# Hunting through crystals of space group Imma for a target formation energy

Among 12 crystals of space group Imma, I looked for a formation energy of -1.61 eV/atom to within 0.09 eV/atom, calculating one candidate at a time with LDA in VASP.

The table gives the mean atomic mass of each candidate, which I knew beforehand:

```
candidate  mean atomic mass (u)
CoNi3Si8                     38
RbVNiO6                      32
LiAlH2CO5                    13
AlPtPb                      143
MgCuAg                       65
ScZnAlO4                     29
RbVCrO6                      32
TaNbC2                       74
AgPtPb                      170
ZrSnS4                       56
ScAlN2                       25
AlAgH2CO5                    23
```

For crystals of space group Imma, earlier results show a clear tendency: a higher mean atomic mass mostly comes with a higher formation energy. I let this guide the choice.

The search opens with AlAgH2CO5, whose formation energy turns out to be -1.81 eV/atom. That is too low, so next comes a crystal with a higher mean atomic mass: RbVNiO6, with 32 u. It gives -1.56 eV/atom. So this is the crystal the search was meant to find.